Which of 11 crystals of two elements has a bulk modulus of 50.2 GPa, within 8.0 GPa? The bulk modulus is calculated with PBE+D3 in VASP 6.6.1, one candidate at a time.

For each candidate, the volume per atom is already known from previous calculations:

| candidate | volume per atom (Å³) |
|---|---|
| SiC (P6_3mc) | 10.4 |
| CdSe (wurtzite) | 28.6 |
| ZnSe (zinc blende) | 22.7 |
| AlAs (zinc blende) | 23.1 |
| GaAs (zinc blende) | 23.3 |
| SiC (wurtzite) | 10.4 |
| InSe (P6_3/mmc) | 30.1 |
| Li3Pb (Fm-3m) | 17.7 |
| BP (zinc blende) | 11.6 |
| SnC (zinc blende) | 16.3 |
| GaSb (zinc blende) | 29.4 |

Among crystals of two elements, previous calculations indicate that a larger volume per atom usually goes with a lower bulk modulus. This trend informs which candidate to examine next. The first candidate is SiC (wurtzite), whose bulk modulus comes out as 218.3 GPa. The last result lies above the target, which points to a crystal with a larger volume per atom. CdSe, at 28.6 Å³, produces 49.5 GPa. The search is complete: CdSe gives 49.5 GPa, close enough to 50.2 GPa. In total, two runs were needed.